A search was made for the biaxial strain in the (10-10) plane at which the volume per atom of GaInO3 (R3c) equals 11.42 Å³ to within 0.02 Å³, using MACE-MPA-0 as implemented in MACE 0.3.16. Only the settings -1, 0, +1 and +2 % can be examined, as the runs are restricted to these values.

The first calculation, at +2 %, gives 11.71 Å³. Because stretching a crystal usually gives it more volume, a result that is too high points to the side of the range where 0 % lies, and the run at that setting gave 11.43 Å³. This is close enough to the target of 11.42 Å³, and the search ended after two runs.